## Ge2TeS (Cm): the biaxial strain in the (001) plane for a given band gap

The question is which biaxial strain in the (001) plane brings the band gap of Ge2TeS (Cm) to 1.39 eV within 0.01 eV. It is answered by runs with PBE0 in PySCF. All calculations start from structures relaxed with r2SCAN. The available settings are limited to -1, 0, +1 and +2 %.

A first calculation at 0 % yields 1.30 eV. This is below the target. To learn which way to go, a second run is made at -1 %. It gives 1.39 eV. The result is close enough to the target. No further runs are needed.